I search for the biaxial strain in the (010) plane that gives NbWCN (Pmm2) a density of 12.248 g/cm³ (tolerance 0.040 g/cm³), calculating with r2SCAN in the unnamed plane-wave code. I can only run the calculations at -4.5, -3, -1.5 and 0 %.

I start at 0 %, which gives 11.757 g/cm³. The last result is too low, and stretching a crystal usually lowers its density. I therefore chose -1.5 % as the next setting. Result: 12.008 g/cm³. The linear estimate from the last two runs is about -2.9 %. Nearest setting available: -3 %. Result: 12.254 g/cm³. This is close enough to 12.248 g/cm³, and the search ends.